At which pressure does the density of TiH2 (fluorite) reach 3.931 g/cm³, to within 0.005 g/cm³? Calculations with MACE-MPA-0 in MACE 0.3.16 can answer that. Here the choice is restricted: a run can be set up at 0, 1.5, 3 and 4.5 GPa, but nowhere else.

At 0 GPa, the starting point, the result is 3.894 g/cm³.

The result so far is too low, and physics points the way: pressure raises the density. Moving accordingly to 1.5 GPa gives 3.929 g/cm³.

With that, the target of 3.931 g/cm³ is met within the tolerance after two runs.